The task in this exercise is to find the share of Ge replaced by Ti that brings the mean nearest-neighbour distance of GeO2 (rutile) to 1.925 Å, to within 0.003 Å, using rigid-ion Morse as implemented in LAMMPS. Calculations are available only at the following settings: 0, 25, 50, 75 and 100 %.

We begin at 25 % and obtain 1.901 Å. One run cannot show whether to increase or decrease the setting, and the value is too low. At 0 % we obtain 1.896 Å. The value moved away from the target. Going to the other side, to 50 %, yields 1.907 Å.

Moving further in the same direction, to 100 %, we obtain 1.956 Å. A straight line through the last two runs reaches the target at about 68 %. The nearest available setting is 75 %, which gives 1.924 Å. With this result inside the tolerance, the search ends after five runs.